This search looks among 12 films with (110) faces for a surface energy of 0.25 J/m² within 0.06 J/m². Candidates are taken one by one, and each is calculated with r2SCAN in VASP 6.6.1.

For each candidate, the mean nearest-neighbour distance is available from earlier calculations:

\begin{tabular}{lrrr}
\hline
candidate & crystal structure & film & mean nearest-neighbour distance (Å) \\
\hline
SnS2(110) & I-42d & 10.1 Å & 2.35 \\
CoNiSiGe(110) & Pmm2 & 6.7 Å & 2.32 \\
TiTaC2(110) & P4/mmm & 4.4 Å & 2.14 \\
CdSe(110) & zinc blende & 10.9 Å & 2.62 \\
LiRh2As(110) & Heusler & 10.3 Å & 2.50 \\
TiVCN(110) & P4/mmm & 8.3 Å & 2.01 \\
AlAs(110) & zinc blende & 16.1 Å & 2.44 \\
CaHg(110) & CsCl type & 10.5 Å & 3.21 \\
ScAlN2(110) & P4/mmm & 15.0 Å & 2.10 \\
PbTe(110) & rock salt & 9.1 Å & 3.06 \\
AuSn4(110) & Ccce & 8.6 Å & 2.81 \\
BeNi(110) & CsCl type & 7.3 Å & 2.22 \\
\hline
\end{tabular}

Among films with (110) faces, a larger mean nearest-neighbour distance has mostly gone with a lower surface energy in earlier results. This guides which candidate to try next.

The first candidate is LiRh2As(110), and its surface energy comes out as 1.02 J/m².

The result is too high. Going to a larger mean nearest-neighbour distance leads us to AuSn4(110) (mean nearest-neighbour distance 2.81 Å), with a result of 0.40 J/m².

The value is too high. PbTe(110), whose mean nearest-neighbour distance is larger at 3.06 Å, comes next and gives 0.27 J/m².

This crystal therefore meets the target of 0.25 J/m², and the search is complete.